Dependence of the mean nearest-neighbour distance of WMoSe4 (P-6m2) on biaxial strain in the (0001) plane

The question is at which biaxial strain in the (0001) plane the mean nearest-neighbour distance of WMoSe4 (P-6m2) comes to 2.5414 Å to within 0.0005 Å. It is answered by calculations with PBE+D3(BJ) in VASP. Calculations can be carried out at the following settings only: 0, +0.5, +1 and +1.5 %.

First setting: 0 %. Result: 2.5319 Å. The current result is too low. It is known that stretching a crystal usually moves its atoms apart, so the search moves to +0.5 %, where the value is 2.5351 Å. On a linear estimate the target lies at about +1.48 %. Of the settings available, +1.5 % is nearest. It gives 2.5416 Å. This meets the target of 2.5414 Å within the tolerance, and the search stops here.